The question is which of 12 crystals of three elements reaches a band gap of 4.82 eV, within 0.20 eV. We answer it by calculating one candidate after the other with HSE06 in the unnamed code. The crystal structures used here had been relaxed beforehand with PBEsol.

We start from the mean atomic mass of the candidates, known in advance and given in the following table.

```
candidate             mean atomic mass (u)
ZrTiO4 (P4/mmm)                         34
In4SbAs3 (P-43m)                       101
CeSeO (half-Heusler)                    78
GeSn3O8 (Cmmm)                          46
ScTaO4 (Pnc2)                           48
YAuS2 (R-3m)                            87
In2CO (P3m1)                            64
In2BiSb (R3m)                          140
AlBiO3 (R3c)                            57
MoTe3O12 (P4/m)                         42
Al2GaSb3 (P3m1)                         81
ScGaO3 (Cm)                             33
```

To choose the next candidate, we use a trend seen in earlier results for crystals of three elements: where the mean atomic mass is higher, the band gap is mostly smaller.

The search opens with MoTe3O12. Its band gap is 2.37 eV. Since we are below the target, we choose a crystal with a lower mean atomic mass. ScGaO3, at 33 u, gives 4.76 eV. That is close enough to the target of 4.82 eV, so this crystal is our answer.